In this example, the strain along [001] under uniaxial stress is sought at which the minimum direct gap of Ba2SnO4 (I4/mmm) reaches 2.417 eV, within 0.008 eV. The question is answered by calculations with optB88-vdW in CP2K 2026.2. It should be kept in mind that runs are possible at -0.8, 0, +0.8 and +1.6 % and at no other settings.

The search is started at -0.8 %, where 2.571 eV is obtained.

The first run was made at an end of the range, and the value obtained was too high. Only the settings on one side therefore remain, so +0.8 % is tried next. It gives 2.470 eV.

From the last two runs, a straight line gives about +1.64 % for the target. The closest available setting, +1.6 %, is chosen, and 2.421 eV is found.

The target is therefore met within the tolerance, and the search ends here after three runs.